Ga3AlN4 (P3m1): dependence of the minimum direct gap on strain along [0001] under uniaxial stress

The aim is to find the strain along [0001] under uniaxial stress at which the minimum direct gap of Ga3AlN4 (P3m1) equals 3.81 eV to within 0.02 eV. Calculations were performed with GLLB-SC in GPAW. Prior to these calculations, the crystal structures were relaxed with r2SCAN. Within this data set, the setting takes the values -1.6, -0.8, 0, +0.8 and +1.6 % only.

The search starts at 0 %, with a result of 3.73 eV. The value is too low. To determine the direction of change, a second run at -0.8 % was made, which gives 3.81 eV. This value lies within the tolerance of the target, and the search stops here.